Which of 12 crystals that contain sulfur has a band gap of 0.597 eV, to within 0.100 eV? The band gap is calculated for one candidate at a time, with r2SCAN in the unnamed code. From previous calculations we already know the formation energy of each candidate. These values are collected in the following table.

```
candidate,formation energy (eV/atom)
Zn2Cd2SeS3 (Amm2),-0.86
ZnCd3S4 (P3m1),-0.84
Pb4Se3S5 (Cm),-0.10
In2Se2S (Imm2),-0.70
MoTeS (R3m),-0.59
MgS (P6_3mc),-1.67
Cu3AsSeS3 (R3m),-0.26
Zn4TeSe2S (P3m1),-0.77
BaHgS2 (R-3m),-1.33
Hg5Te2Se2S (R3m),-0.20
Ga4Cu2P2Se3S (C2),-0.57
Zn5TeS4 (I-4m2),-0.87
```

Among crystals that contain sulfur, a higher formation energy has mostly gone with a smaller band gap in earlier results. This helps us decide which candidate to try. Our first candidate, MgS, gives 4.141 eV. This is too high, so the next candidate should have a higher formation energy: Cu3AsSeS3, with −0.26 eV/atom. It gives 0.000 eV. A linear estimate from the last two results suggests a formation energy of about −0.46 eV/atom. Among those left, Ga4Cu2P2Se3S is nearest, with −0.57 eV/atom. Its result is 0.628 eV. This time the target is met: Ga4Cu2P2Se3S gives 0.628 eV. In total, three runs were needed.